Finding the biaxial strain in the (11-20) plane that gives ScAl2GaO6 (R3) a target density

This section searches for the biaxial strain in the (11-20) plane at which ScAl2GaO6 (R3) has a density of 4.381 g/cm³, within 0.009 g/cm³. The runs use PBE in VASP. Results are available for -1.6, -0.8, 0, +0.8 and +1.6 %, and nowhere in between.

The first run, at -0.8 %, gives 4.497 g/cm³.

So far the result is too high, and stretching a crystal usually lowers its density. This points to 0 % as the next setting. It gives 4.452 g/cm³.

The last two runs, joined by a straight line, point to about +1.26 %. The nearest setting available is +1.6 %, and it gives 4.365 g/cm³.

Since the results at 0 % and +1.6 % bracket the target, +0.8 % is tried next and gives 4.409 g/cm³.

Neither +0.8 % nor +1.6 % gives a result within the tolerance, even though these neighbouring settings enclose the target of 4.381 g/cm³. The better of the two is +1.6 %, at 4.365 g/cm³. A linear estimate between them puts the target at about +1.31 %.